One candidate at a time, calculations with r2SCAN in the unnamed code determine the volume per atom until one of 11 crystals of space group Fddd gives 13.6 Å³ within 0.3 Å³. Below, the table shows the mean atomic mass of each candidate, available beforehand.

| candidate | mean atomic mass (u) |
|---|---|
| V | 50.94 |
| In2Ru | 110.24 |
| Ga2Ru | 80.17 |
| LiH2N | 5.74 |
| SrN6 | 24.52 |
| VSi2 | 35.70 |
| Nb | 92.91 |
| Al2Ru | 51.68 |
| K2Li2GeSe4 | 53.40 |
| NaH2N | 9.75 |
| LiAuS | 78.66 |

In earlier results for crystals of space group Fddd, the volume per atom is mostly larger when the mean atomic mass is higher. The candidates are chosen with this in mind. LiH2N comes first and gives 7.9 Å³. That is too low, so the next candidate has a higher mean atomic mass: V, with a mean atomic mass of 50.94 u. It gives 13.4 Å³. This crystal is the one the search looks for, so the search stops here.